The aim was to find the biaxial strain in the (11-20) plane at which the mean nearest-neighbour distance of Si4SnC5 (P3m1) reached 1.9192 Å, within 0.0010 Å. Calculations with PBE in GPAW 26.7.0 were used. Runs were possible only at 0, +0.5, +1 and +1.5 %.

The search started at 0 %, which gave 1.9122 Å.

The value so far was too low. Since stretching a crystal usually moves its atoms apart, the next run used +0.5 %, which gave 1.9187 Å.

That met the target of 1.9192 Å within the tolerance, which closed the search.